**The maximum atomic spin moment of BiFeO3 (R3c) as a function of biaxial strain in the (10-10) plane, and where it hits the target**

Target: a maximum atomic spin moment of 3.15 μB for BiFeO3 (R3c), with a tolerance of 0.01 μB. The setting to vary is the biaxial strain in the (10-10) plane, and the calculations use PBE in VASP. We can only run the calculations at -3, -2, -1 and 0 %.

First setting: 0 %. Result: 3.36 μB. The value from the first run, made at the extreme setting, is too high. With only one direction left, we take −1 % next. The result is 3.30 μB. The linear estimate from the last two runs puts the target near −3.5 %. We run at −3 %, the closest setting available, and get 3.12 μB. Between −3 % and −1 % the value crosses the target, so we place the next run at −2 %. The result is 3.19 μB. Between the neighbouring settings −3 % and −2 % lies the target of 3.15 μB, and neither result is within the tolerance. The nearest is −3 %, at 3.12 μB. Linear interpolation between the two results places the target at roughly −2.6 %.